Calculations at the RPBE level in GPAW 26.7.0 were used to locate the number of layers at which SnSe2 (CdI2 type) attains a minimum direct gap of 1.007 eV, to within 0.005 eV. Prior to these calculations, all structures were relaxed with PBE+D3(BJ). Runs can be carried out only at 1, 2, 3 and 4 layers, with no intermediate settings.

Starting at 4 layers, we obtain 0.947 eV. With the first run placed at one end of the range of settings and its result too low, all remaining candidates lie on a single side. Among them, 2 layers comes next, and it gives 1.008 eV. Since this is within the tolerance, the search is complete after two runs.